Which of 13 cadmium vacancies has a defect formation energy of 4.626 eV, within 0.100 eV? The defect formation energy is calculated with PET-OMat-S+D3(BJ) in UPET, one candidate at a time. The outward shift of the neighbours of each candidate is known from earlier calculations and is listed below.

| candidate | crystal structure | defect | mean outward shift of neighbours (Å) |
|---|---|---|---|
| MgCd4Te4S | Cm | Cd vacancy (site 1 of 4), cell of 29 atoms | -0.37 |
| CdGeAs2 | I-42d | Cd vacancy, cell of 31 atoms | -0.39 |
| CdBiBrO2 | P2_1/m | Cd vacancy, cell of 29 atoms | 0.17 |
| Cd5Se2S3 | R3m | Cd vacancy (site 1 of 5), cell of 29 atoms | -0.19 |
| MnCdS2 | R3m | Cd vacancy, cell of 27 atoms | -0.18 |
| Zn4Cd2Te3S3 | Cm | Cd vacancy (next to 2 S and 2 Te), cell of 35 atoms | -0.43 |
| Cd6TeSe2S3 | Cm | Cd vacancy (site 6 of 6), cell of 35 atoms | -0.21 |
| Cd8Te6SeS | Pmm2 | Cd vacancy (next to 2 Se and 2 Te), cell of 31 atoms | -0.32 |
| MgZn4Cd3O8 | P3m1 | Cd vacancy, cell of 31 atoms | 0.05 |
| MgZn2CdO4 | Pm | Cd vacancy, cell of 31 atoms | 0.07 |
| Cd6SeS5 | Cm | Cd vacancy (site 4 of 6), cell of 23 atoms | -0.22 |
| Cd3HgTe2Se2 | P3m1 | Cd vacancy (site 3 of 3), cell of 31 atoms | -0.24 |
| CdPbI4 | R-3m | Cd vacancy, cell of 23 atoms | 0.00 |

In earlier results for cadmium vacancies, the defect formation energy is mostly higher when the outward shift of the neighbours is larger. This relation is used to select the next candidate.

The first candidate is the Cd vacancy in Cd3HgTe2Se2, with a calculated defect formation energy of 2.265 eV. With the result too low, the search turns to a larger outward shift of the neighbours. The Cd vacancy in CdBiBrO2, with 0.17 Å, gives 4.583 eV. The search ends here, since this crystal meets the target within the tolerance.